We search 12 crystals that contain bismuth for one with an effective electron mass of 0.247 mₑ (to within 0.030 mₑ), calculating candidates one by one with PBE in VASP.

From earlier calculations, the candidates have the following values of minimum direct gap.

| candidate | structure | minimum direct gap (eV) |
|---|---|---|
| NaBiS2 | I4_1/amd | 1.02 |
| Bi3AsO7 | P-1 | 2.18 |
| GaBiO3 | I4/mcm | 1.52 |
| Ta4AgBiO12 | P-1 | 2.59 |
| Ca4Bi2O | I4/mmm | 1.11 |
| Li3BiO4 | Pmn2_1 | 1.36 |
| LaSc2BiO6 | P3m1 | 2.02 |
| LuTa2BiSe8 | Cm | 0.71 |
| Al3BiSb2 | I-4m2 | 0.62 |
| K2Ca2BiAs | P4mm | 0.99 |
| LiBiO3 | R-3 | 1.30 |
| Na3BiSe3 | P2_13 | 1.93 |

For crystals that contain bismuth, earlier results suggest that the effective electron mass is mostly larger where the minimum direct gap is larger, and the search follows this trend.

Our first calculation, for Na3BiSe3, yields 0.902 mₑ. The value is above the target. The next candidate should have a smaller minimum direct gap. GaBiO3 has 1.52 eV, and it gives 0.256 mₑ. This crystal is the one we were looking for, and the search ends here after two runs.